For ZrTi3Si8 (Amm2), we vary the strain along [100] under uniaxial stress until the mean nearest-neighbour distance matches 2.507 Å within 0.001 Å. All runs use r2SCAN in the unnamed code. The available settings are limited to -1.5, -0.75, 0, +0.75 and +1.5 %.

The first run, at 0 %, gives 2.503 Å. So far the result is too low. From physics, stretching a crystal usually moves its atoms apart. This points to +1.5 %, and the run gives 2.515 Å. A straight line through the last two runs reaches the target at about +0.50 %. The nearest available setting is +0.75 %, which gives 2.509 Å. Between 0 % and +0.75 %, two adjacent settings, the result passes the target of 2.507 Å, but neither run lands within the tolerance. We report +0.75 % as the closest, with 2.509 Å. Linear interpolation places the target at about +0.50 %.

The table that follows gives each run described above, in chronological order.

\begin{tabular}{lr}
\hline
strain (\%) & mean nearest-neighbour distance (Å) \\
\hline
0 & 2.503 \\
1.5 & 2.515 \\
0.75 & 2.509 \\
\hline
\end{tabular}